### Which of the films with (110) faces meets a target ionisation energy

We look for the crystal among 14 films with (110) faces whose ionisation energy is 3.8 eV, within 0.2 eV, and calculate the ionisation energy of one candidate at a time with r2SCAN in VASP. We take the geometries from an earlier relaxation with PBEsol. Earlier calculations give the band gap of each candidate, as the table below lists.

```
candidate	crystal structure	film	band gap (eV)
GaSb(110)	zinc blende	4.3 Å	1.14
CsRbCl2(110)	P4/mmm	13.5 Å	5.32
SiGeO4(110)	I4_1md	6.5 Å	3.53
CaH2(110)	fluorite	17.1 Å	0.89
GeSn(110)	zinc blende	10.8 Å, H-capped	0.79
PbSnS2(110)	P4/mmm	11.7 Å	1.27
YbH2(110)	Pnma	5.9 Å	3.20
NaLiCl2(110)	P4/mmm	13.4 Å	6.22
C(110)	diamond	20.1 Å, H-capped	2.38
RbKCl2(110)	–	9 Å, Rb at the surface	5.16
ZnO(110)	rock salt	9.1 Å	0.46
ScInN2(110)	P4/mmm	6.8 Å	0.16
BP(110)	zinc blende	14.4 Å	0.62
AgGaS2(110)	I-42d	8.0 Å	2.15
```

Earlier results indicate that, within films with (110) faces, the ionisation energy is mostly higher where the band gap is larger. This trend guides the selection. First in line is ZnO(110), with a calculated ionisation energy of 5.3 eV. The value lies above the target, and ScInN2(110), with a smaller band gap of 0.16 eV, comes next. The calculation yields 3.8 eV. The search therefore ends with this crystal, after two runs.